Target: a volume per atom of 30.913 Å³ for SnTe (rock salt), within 0.010 Å³. Variable: strain along [110] under uniaxial stress. Method: LDA in SIESTA. The available settings are limited to 0, +0.8, +1.6 and +2.4 %.

Run 1 at 0 % yields 30.837 Å³.

The result so far is too low, and stretching a crystal usually gives it more volume. This points to +1.6 %, which gives 31.003 Å³.

The last two runs, joined by a straight line, put the target near +0.73 %. The run at +0.8 %, the closest setting available, gives 30.919 Å³.

The target was 30.913 Å³. This result is within tolerance, and the search stops here.

The following table lists each of the runs above in the order in which they were carried out.

```
strain (%)  volume per atom (Å³)
0                         30.837
1.6                       31.003
0.8                       30.919
```